### Screening crystals of three elements by formation energy

This exercise looks for a formation energy of -0.473 eV/atom, within 0.100 eV/atom, among 11 crystals of three elements. Candidates are run one after the other with SevenNet-l3i5 in SevenNet 0.13.0. The table below lists the mean nearest-neighbour distance of each candidate from earlier calculations.

| candidate | structure | mean nearest-neighbour distance (Å) |
|---|---|---|
| CdSnAs2 | I-42d | 2.67 |
| ZnCu3F8 | Cmmm | 1.99 |
| V6FeNi | Pm-3 | 2.38 |
| KSbF6 | P4_2/mcm | 2.01 |
| Si3GeO8 | C2/m | 1.79 |
| LaAlO3 | Imma | 2.03 |
| Ru4GeC3 | R3m | 1.99 |
| GaBiO3 | Imma | 2.09 |
| Hg2SeS | P3m1 | 2.64 |
| K6SO5 | P31m | 2.17 |
| Sc2ZnO4 | spinel | 2.07 |

For crystals of three elements, earlier results link a larger mean nearest-neighbour distance to a higher formation energy in most cases. The choice of candidates follows this rule. First we calculate KSbF6: the formation energy is -2.627 eV/atom. This is too low, so the next candidate has a larger mean nearest-neighbour distance: Hg2SeS, with 2.64 Å. It gives -0.166 eV/atom. We need a lower value and therefore a smaller mean nearest-neighbour distance. The next candidate, V6FeNi (2.38 Å), yields -0.196 eV/atom. Since the value is above the target, the next choice is K6SO5, whose mean nearest-neighbour distance is smaller at 2.17 Å. The result is -1.046 eV/atom. The search ends without a match. Based on the results so far and the search rule, the wanted crystal should have a mean nearest-neighbour distance between 2.17 Å and 2.38 Å, but none of the untried candidates falls in that range. The closest result came from V6FeNi, with -0.196 eV/atom.